**Finding the pressure at which Ca4SbBr2N (I-4m2) reaches the wanted lattice parameter c**

At what pressure does the lattice parameter c of Ca4SbBr2N (I-4m2) come to 12.330 Å, within 0.020 Å? The runs below, done with PBEsol in VASP, answer this. I should say that runs are possible at 0, 1, 2, 3 and 4 GPa and at nothing in between.

Starting at 3 GPa, the result was 11.981 Å. The value so far is too low. Since pressure usually shortens the lattice parameters, the next setting belongs on the side that corrects this, so I tried 1 GPa, which gives 12.196 Å. The linear estimate from the two latest runs is about -0.2 GPa. At 0 GPa, the nearest setting available, the result was 12.322 Å. That meets the target within the tolerance, so there was no need to go further. In all, the search used three runs.